**Density of states near the Fermi level of HfNiMo (Imma) as a function of biaxial strain in the (001) plane**

Goal of this search: a density of states near the Fermi level of 0.998 states/eV per atom for HfNiMo (Imma), with a tolerance of 0.005 states/eV per atom. The setting varied is biaxial strain in the (001) plane. Calculations use PBEsol in VASP 6.6.1. For this search, the available settings are -1.5, -1, -0.5 and 0 %. Values in between cannot be calculated.

At 0 %, the first run gives 1.098 states/eV per atom. Because the first run sat at the end of the range and came out too high, only one side can be searched. -1 % is tried next. It yields 1.029 states/eV per atom. By a straight line through the last two points, the target lies at about -1.45 %. The run at -1.5 %, the nearest setting, gives 1.000 states/eV per atom. Close enough. The target of 0.998 states/eV per atom is reached, and the search ends after three runs.